**Search among crystals with the zinc-blende structure for a target effective hole mass**

This section searches 10 crystals with the zinc-blende structure for an effective hole mass of 0.500 mₑ, within 0.010 mₑ. Each candidate is calculated in turn with WC in FLEUR MaX-R8.1. These calculations start from structures relaxed with PBEsol. For each candidate, the minimum direct gap is already known from previous calculations. The table collects these values.

| candidate | minimum direct gap (eV) |
|---|---|
| BAs | 3.262 |
| BN | 8.826 |
| BeTe | 3.622 |
| ZnTe | 1.202 |
| CdSe | 0.439 |
| BP | 3.409 |
| GaP | 1.774 |
| MgTe | 2.331 |
| AlP | 3.145 |
| GaN | 1.695 |

Within crystals with the zinc-blende structure, the effective hole mass is mostly larger where the minimum direct gap is larger. This rule from earlier results directs the search.

The first run is for ZnTe. It gives 0.179 mₑ.

The target is higher than this. A larger minimum direct gap is needed. BN, with 8.826 eV, yields 0.531 mₑ.

The target is lower than this. A smaller minimum direct gap is needed. BeTe, with 3.622 eV, yields 0.277 mₑ.

This search found no crystal that meets the target of 0.500 mₑ. After three runs, the expected minimum direct gap lies between 3.622 eV and 8.826 eV. None of the candidates not yet tried has a value there. The closest result came from BN, at 0.531 mₑ.